Target: an ionisation energy of 9.053 eV, within 0.100 eV. Candidates: 11 films that contain oxygen. Method: PBE+D3 in VASP, one crystal per run. Keep in mind that the geometries come from an earlier relaxation with PBE. From earlier calculations, the band gap of each candidate is already known:

```json
[
  {"candidate": "MgZnO2(110)", "crystal structure": "P4/mmm", "film": "8.6 Å", "band gap (eV)": 1.18},
  {"candidate": "Mg2ZnCdO4(010)", "crystal structure": "Amm2", "film": "16.0 Å", "band gap (eV)": 0.97},
  {"candidate": "SiO2(100)", "crystal structure": "P4_12_12", "film": "7.6 Å", "band gap (eV)": 5.46},
  {"candidate": "KNa2AuO2(001)", "crystal structure": "Pnnm", "film": "7.9 Å", "band gap (eV)": 1.16},
  {"candidate": "Ga2O3(11-20)", "crystal structure": "R-3", "film": "5.1 Å", "band gap (eV)": 2.10},
  {"candidate": "Cd2SnO4(010)", "crystal structure": "Pbam", "film": "10.1 Å", "band gap (eV)": 0.66},
  {"candidate": "SiGeN2O(010)", "crystal structure": "Cm", "film": "6.0 Å", "band gap (eV)": 1.79},
  {"candidate": "LaAgO2(11-20)", "crystal structure": "R-3m", "film": "7.7 Å", "band gap (eV)": 2.47},
  {"candidate": "GeSnO4(001)", "crystal structure": "P2_1/c", "film": "7.7 Å", "band gap (eV)": 1.19},
  {"candidate": "SiCO4(110)", "crystal structure": "C222_1", "film": "9.0 Å", "band gap (eV)": 4.70},
  {"candidate": "ZnO(10-10)", "crystal structure": "wurtzite", "film": "14.2 Å", "band gap (eV)": 0.83}
]
```

In earlier results for films that contain oxygen, candidates with a larger band gap mostly showed a higher ionisation energy. That trend guides the selection here.

First up is Mg2ZnCdO4(010), with a calculated ionisation energy of 5.599 eV. To bring the value up toward the target, we try a larger band gap. SiCO4(110), at 4.70 eV, gives 9.026 eV. This crystal falls within the tolerance of the target, so the search ends with it.